# Effect of pressure on the band gap of TaSbO5 (Cmmm)

At which pressure does the band gap of TaSbO5 (Cmmm) equal 0.6 eV, within 0.1 eV? The question is answered by PBE calculations in Quantum ESPRESSO 7.5. Runs are restricted to the settings 0, 5, 10 and 20 GPa.

At 0 GPa, the first run yields 0.2 eV.

The value from the first run was too low, and that run already used an extreme setting. So the search can only go one way. 10 GPa comes next and gives 0.9 eV.

A linear estimate from the last two runs places the target near 5.7 GPa. The closest available setting is 5 GPa, which gives 0.6 eV.

This satisfies the tolerance. In total the search comprised three runs.